**Tuning the mean nearest-neighbour distance of Ge3Bi2O9 (P6_3/m) by biaxial strain in the (11-20) plane**

We want the biaxial strain in the (11-20) plane that brings the mean nearest-neighbour distance of Ge3Bi2O9 (P6_3/m) to 1.808 Å, give or take 0.001 Å. Calculations with rev-vdW-DF2, run in VASP, are used to find it. Runs can only be done at -3.6, -2.4, -1.2 and 0 %. Nothing in between is available.

We begin at 0 %, which gives 1.818 Å. Because stretching a crystal usually moves its atoms apart, and the current value is too high, −2.4 % is the setting to try next. It gives 1.810 Å. That step helped but fell short, and the next run goes on to −3.6 %. Result: 1.805 Å. Neither −3.6 % nor −2.4 % is close enough, although 1.808 Å lies between their results and no setting exists in between. The nearer of the two is −2.4 %, at 1.810 Å. A linear estimate gives roughly −2.9 % for the target.